We seek the share of As replaced by P at which As2Te3 (R-3m) has a lattice parameter b of 4.096 Å. A deviation of 0.007 Å is accepted. The lattice parameter b is calculated with rVV10, using the unnamed code. Runs are possible at 0, 25, 50, 75 and 100 %, and at no other setting.

The first run, at 100 %, gives 4.017 Å. The value from the first run is too low. That run used the outermost setting, so nothing lies further in that direction. We therefore turn to 50 %, and obtain 4.094 Å. That value falls within the tolerance, and the search stops here.